Which of the crystals of space group P3m1 meets a mean nearest-neighbour distance target

Target mean nearest-neighbour distance 2.60 Å, tolerance 0.03 Å, among 12 crystals of space group P3m1. Calculations one candidate at a time, PBE in VASP. Listed below, the mean atomic mass of every candidate, known beforehand.

```json
[
  {"candidate": "Al3CoNiIr", "mean atomic mass (u)": 65.13},
  {"candidate": "AlGa2Sb2N", "mean atomic mass (u)": 70.66},
  {"candidate": "Hg6SeS5", "mean atomic mass (u)": 120.23},
  {"candidate": "Y3Al2BN6", "mean atomic mass (u)": 34.63},
  {"candidate": "MgCdO2", "mean atomic mass (u)": 42.18},
  {"candidate": "Si3GeSn2C4", "mean atomic mass (u)": 44.23},
  {"candidate": "ZnSn2S3", "mean atomic mass (u)": 66.50},
  {"candidate": "SiPb3", "mean atomic mass (u)": 162.42},
  {"candidate": "Si3Pb2C5", "mean atomic mass (u)": 55.87},
  {"candidate": "Cd8TeSe3S4", "mean atomic mass (u)": 87.00},
  {"candidate": "Ge4PbC3", "mean atomic mass (u)": 66.72},
  {"candidate": "VWC", "mean atomic mass (u)": 82.26}
]
```

The choice of candidate relies on earlier results for crystals of space group P3m1, in which a higher mean atomic mass mostly came with a larger mean nearest-neighbour distance. First candidate: Ge4PbC3, with a mean nearest-neighbour distance of 2.00 Å. A higher mean atomic mass should raise the result. Candidate Hg6SeS5 (120.23 u) gives 2.61 Å. This crystal meets the target within tolerance, found after two runs. End of search.